## ZnI2O6 (P2_1): adjusting the biaxial strain in the (001) plane to reach a given in-plane stress

We want to know the biaxial strain in the (001) plane for which the in-plane stress of ZnI2O6 (P2_1) comes to −0.89 GPa within 0.09 GPa. Calculations with r2SCAN, carried out in VASP, will tell us. The set of possible settings is fixed: runs can be made at -1.5, -0.75, +0.75 and +1.5 %, but not at any other value.

At −0.75 %, where we start, the calculation gives −0.49 GPa. Since the value is too high and more stretching needs more tensile stress, there is no need to test settings on the other side. The next run, at −1.5 %, produces −0.94 GPa. Since the value now falls within the tolerance, no further runs are needed, and the search finishes after two runs. Interpolated between the runs, the setting for exactly −0.89 GPa comes out at around −1.417 %.